Finding the share of Ga replaced by In at which GaCuO2 (R-3m) reaches a target longitudinal speed of sound

We want the share of Ga replaced by In at which GaCuO2 (R-3m) has a longitudinal speed of sound of 5.65 km/s. A tolerance of 0.05 km/s is allowed. The runs use PBEsol in VASP 6.6.1. The setting is limited to a fixed set. It can take 0, 33.3, 66.7 and 100 %, and nothing in between.

Starting at 0 % gives 6.30 km/s. The first run used the setting at one end of the range, and its value came out too high. Only settings on one side remain, so 33.3 % is next. It gives 5.95 km/s. The linear estimate from the last two runs is about 62 %. We take 66.7 %, the closest available setting. The result is 5.64 km/s. The tolerance is met, and no further run is needed.